**Solution: choosing among crystals that contain magnesium by volume per atom**

Using PET-OMat-S in UPET, we calculate the volume per atom of 14 crystals that contain magnesium one by one until we find a volume per atom of 24.666 Å³ within 0.800 Å³.

For each candidate we already have the mean atomic mass, which is shown here.

| candidate | structure | mean atomic mass (u) |
|---|---|---|
| MgZnSeS | P3m1 | 50 |
| Mg2SeS | I-42d | 40 |
| Mg2AgGe | F-43m | 57 |
| Mg2ZnSe2S | Cmc2_1 | 51 |
| Y2MgSe4 | P-6m2 | 74 |
| Mg3Zn3N4 | P2/m | 33 |
| Mg2Cd2HgTe5 | P3m1 | 111 |
| Mg3Sn | P6_3/mmc | 48 |
| LaMgGa | P-62m | 78 |
| BaMg2Sb2 | P4/nmm | 86 |
| LiMg4B3N6 | Im-3m | 16 |
| MgZr | R-3m | 58 |
| MgZnCd2Te2S2 | P1 | 79 |
| Mg3TeSeS | Imm2 | 52 |

For crystals that contain magnesium, earlier results suggest a simple rule: a higher mean atomic mass usually means a larger volume per atom. We let this rule steer the search.

The first candidate is MgZnSeS, and its volume per atom comes out as 23.440 Å³. As the value falls short of the target, the next candidate is chosen with a higher mean atomic mass. This is Mg3TeSeS (52 u), which yields 27.860 Å³. That is too high, so the next candidate has a lower mean atomic mass: Mg2ZnSe2S, with 51 u. It gives 24.505 Å³. This is the crystal that meets the target of 24.666 Å³, so the search is complete.